At which biaxial strain in the (001) plane does the in-plane stress of ZnS (zinc blende) come to 1.103 GPa, to within 0.200 GPa? Calculations with PBE in CP2K 2026.2 are used to answer this. Calculations are available only at the following settings: -2.4, -1.2, +1.2 and +2.4 %.

The search begins at +2.4 %, where the result is 1.977 GPa. So far the result is too high. It is known that more stretching needs more tensile stress. The search therefore moves to -1.2 %, which yields -1.093 GPa. From the last two runs, a linear estimate puts the target at about +1.4 %. Of the settings available, +1.2 % lies closest, and there the result is 1.023 GPa. This value meets the target of 1.103 GPa within the tolerance, which concludes the search.